Tuning the mean nearest-neighbour distance of LiC (Immm) through the biaxial strain in the (001) plane

We want to know the biaxial strain in the (001) plane for which the mean nearest-neighbour distance of LiC (Immm) comes to 1.7127 Å within 0.0020 Å. Calculations with PBE+D3, carried out in GPAW, will tell us. The set of possible settings is fixed: runs can be made at -2.4, -1.2, 0, +1.2 and +2.4 %, but not at any other value.

At 0 %, where we start, the calculation gives 1.7221 Å. Since the value is too high and stretching a crystal usually moves its atoms apart, there is no need to test settings on the other side. The next run, at -2.4 %, produces 1.7023 Å. Fitting a straight line through the last two runs, we expect the target at about -1.1 %, so the next run is at -1.2 %, the nearest possible setting. It gives 1.7120 Å. This lies within the tolerance of the target, so the search ends here.